Which of 8 crystals of space group I4mm has a formation energy of -2.20 eV/atom, within 0.08 eV/atom? We calculate the formation energy for one candidate at a time with PBEsol in GPAW. From earlier calculations, the mean nearest-neighbour distance of every candidate is already known:

| candidate | mean nearest-neighbour distance (Å) |
|---|---|
| KNaNiF4 | 2.1050 |
| TaVO5 | 1.8013 |
| VAlMo | 2.6167 |
| CaZrCuO4 | 2.0292 |
| WSiO5 | 1.7231 |
| NaLaTiO4 | 2.0584 |
| TaNb3Ge4Sn2Sb2 | 2.7330 |
| BaIn2AgPd | 2.8848 |

The choice follows a trend in earlier results for crystals of space group I4mm: where the mean nearest-neighbour distance is larger, the formation energy is mostly higher as well.

1. The search begins with NaLaTiO4. Its formation energy comes out at -3.00 eV/atom.
2. Since the value is too low, the next choice is VAlMo, with a larger mean nearest-neighbour distance of 2.6167 Å. The calculation returns -0.20 eV/atom.
3. We next calculate KNaNiF4, whose mean nearest-neighbour distance of 2.1050 Å lies nearest to the estimate of about 2.2179 Å from a straight line through the last two results. It gives -2.25 eV/atom.

That identifies the crystal in question, which ends the search after three runs.